**Volume per atom of GeO2 (rutile) and the biaxial strain in the (001) plane required for a given value**

Calculations with PBE in GPAW 26.7.0 are carried out at several values of the biaxial strain in the (001) plane until the volume per atom of GeO2 (rutile) lies within 0.010 Å³ of 9.642 Å³. Runs can be performed only at -1, -0.5, 0, +0.5 and +1 %.

Starting at 0 %, one obtains 9.769 Å³. The search has so far produced a value that is too high. Because stretching a crystal usually gives it more volume, it proceeds to -0.5 %, where the result is 9.702 Å³.

Linear estimation from the last two runs suggests -0.95 %. Taking the nearest available setting, -1 %, one obtains 9.636 Å³. This falls within the tolerance of the target, so the search ends.